### Progress on finding the pressure that gives VCo2NiSi2 (Pmn2_1) the wanted density

Our aim was to locate the pressure at which VCo2NiSi2 (Pmn2_1) has a density of 6.87 g/cm³, allowing a deviation of 0.01 g/cm³, and we did this through a series of PBE calculations in GPAW. Our runs are restricted to 0, 2, 4 and 6 GPa, which means any answer must come from among these points.

A first run at 0 GPa yielded 6.68 g/cm³. Since pressure raises the density, and the value found so far was too low, the search shifted to 4 GPa, where the result was 6.81 g/cm³.

A straight line through the last two runs reaches the target at about 5.8 GPa. The nearest available setting is 6 GPa, and the run there gave 6.87 g/cm³. Since this is within the tolerance, the search was complete.